Among 11 crystals of four elements, we want one whose mean nearest-neighbour distance is 2.09 Å, within 0.02 Å. The mean nearest-neighbour distance is calculated for each candidate in turn, with PBEsol in SIESTA. For reference, the known values of mean atomic mass are:

```
candidate    structure  mean atomic mass (u)
HfNiSiGe            Pm                  84.5
NbW2CN2           Amm2                  83.4
Na2TaNbO6         Pmm2                  41.6
Ag3Bi2PS6        P-3m1                  80.4
Mg2AlAgTe4       I-42m                  86.7
CaZr2PbO6       P4/mmm                  52.6
Ca3Zr3In2N2      P-4m2                  65.2
ScGaIn2N4        I-4m2                  50.0
FeCoNi2B4           Pm                  34.4
Cs2CdPbCl6      P4/mmm                  79.8
ScAlIn2N4         Pmmm                  44.7
```

Within crystals of four elements, the mean nearest-neighbour distance is mostly larger when the mean atomic mass is higher, based on earlier results. We lean on that here.

1. Starting with Ca3Zr3In2N2, we get a mean nearest-neighbour distance of 2.48 Å.
2. Above target, so on to Na2TaNbO6, where the mean atomic mass is lower (41.6 u). It gives 2.08 Å.

So this is the one, and the search ends here.